# Tuning the mean nearest-neighbour distance of MgO (rock salt) by pressure

We looked for the pressure at which the mean nearest-neighbour distance of MgO (rock salt) comes to 2.089 Å, allowing a tolerance of 0.001 Å. Each run used PET-MAD-S 1.6 in UPET. Calculations are available only at the following settings: 0, 1.5, 3 and 4.5 GPa.

Starting from 0 GPa, the first result is 2.101 Å. The value so far is too high. Since pressure usually brings the atoms closer together, the next setting to try is 1.5 GPa, which gives 2.095 Å. A straight line through the last two runs reaches the target at about 3.0 GPa. The nearest available setting is 3 GPa, which gives 2.089 Å. That meets the target within the tolerance, which ends the search after three runs.